This section searches 11 crystals that contain germanium for one with a Debye temperature of 194.25 K to within 10.00 K, calculating the Debye temperature of each candidate in turn with PBE in the unnamed plane-wave code. For each candidate, the volume per atom from earlier calculations is as follows.

| candidate | structure | volume per atom (Å³) |
|---|---|---|
| Ti2GeO6 | C2 | 18.249 |
| K4GeCS6 | P-62m | 29.333 |
| GeSnN2 | R-3m | 13.269 |
| SiGe3Sn2N8 | R-3m | 11.034 |
| GeSnPbC | Pmm2 | 24.416 |
| ZrHfGe2O8 | I-4 | 10.699 |
| Ge4SeS7 | R3m | 20.652 |
| Si5Ge | C2/m | 20.932 |
| Pt4SiGe | Cmmm | 16.435 |
| Si2Ge4SnPb | Cm | 26.294 |
| CaMgGe | half-Heusler | 26.122 |

In earlier results for crystals that contain germanium, volume per atom and Debye temperature mostly move in opposite directions, with a larger volume per atom corresponding to a lower Debye temperature. Candidates are chosen accordingly.

Ti2GeO6 is taken first. Result: 295.65 K.

This is too high, so a crystal with a larger volume per atom is next: Si5Ge, with a volume per atom of 20.932 Å³. It gives 551.59 K.

With Si5Ge the result moved away from the target. The dependence on volume per atom is only approximate, and further candidates are tried. Since the result exceeds the target, the search turns to Si2Ge4SnPb, whose volume per atom is larger, at 26.294 Å³. Its result is 280.75 K.

By a linear estimate, the target corresponds to a volume per atom of roughly 28.006 Å³. Of those left, K4GeCS6, at 29.333 Å³, is the closest and yields 199.10 K.

This is within the tolerance of the target, so this crystal is the one sought.